## Looking among crystals of space group Cm for a given band gap

Target: a band gap of 1.25 eV (tolerance 0.10 eV) among 14 crystals of space group Cm. I run PBEsol in VASP on one candidate after another. I did not relax the structures with the method used for these numbers. They were relaxed with PBE first. The mean atomic mass is already known for every candidate:

| candidate | mean atomic mass (u) |
|---|---|
| ScAlGa4N6 | 36.24 |
| ZnCdSn2O4 | 59.90 |
| ZnNiSeS | 58.78 |
| Al3GaB2N6 | 21.36 |
| Al5Ga2As6P | 53.92 |
| FeCoNi4B6 | 34.53 |
| Al5GaInAs6P | 57.14 |
| AlIn3P4 | 61.92 |
| Nb6AsP5 | 65.60 |
| Mg2Al3InO8 | 26.60 |
| Sc2Ta2AgAu | 126.11 |
| Bi5SbAs6 | 134.68 |
| Cd6Te3Se2S | 103.94 |
| AlGa4InN6 | 42.06 |

My choice follows earlier results for crystals of space group Cm, in which a higher mean atomic mass mostly came with a smaller band gap.

I start with Sc2Ta2AgAu: 0.00 eV. The result is too low. Next is Cd6Te3Se2S, with a mean atomic mass of 103.94 u, which is lower. It gives 0.19 eV. Since the value is too low, I pick Nb6AsP5, whose mean atomic mass is lower at 65.60 u. Result: 0.00 eV. For Nb6AsP5 the value went the wrong way despite its mean atomic mass, so the rule of thumb does not hold every time. The search continues. Since the value is too low, I pick Mg2Al3InO8, whose mean atomic mass is lower at 26.60 u. Result: 2.79 eV. A straight line through the last two results puts the target at a mean atomic mass of about 48.13 u. Of the candidates left, Al5Ga2As6P is nearest (53.92 u), and it gives 1.29 eV. That is the one. I stop here.